For CdGeAs2 (I-42d), the aim is a mean nearest-neighbour distance of 2.4701 Å, within 0.0020 Å, and the quantity to be varied is the thickness of a film with (110) faces. The calculations were carried out at the r2SCAN level in the unnamed plane-wave code. Calculations are, however, available only at 4.2, 8.4, 12.6 and 16.8 Å, so the answer must be drawn from these settings alone.

A first calculation at 16.8 Å produces 2.4755 Å.

8.4 Å is taken next, because the first run, made at the outermost setting, returned a value that was too high and so left only one direction open. The value at 8.4 Å is 2.4603 Å.

Since 8.4 Å and 16.8 Å bracket the target, 12.6 Å, lying between them, is tried next and yields 2.4709 Å.

As this is within the tolerance of the target, the search is complete, having required three runs in all.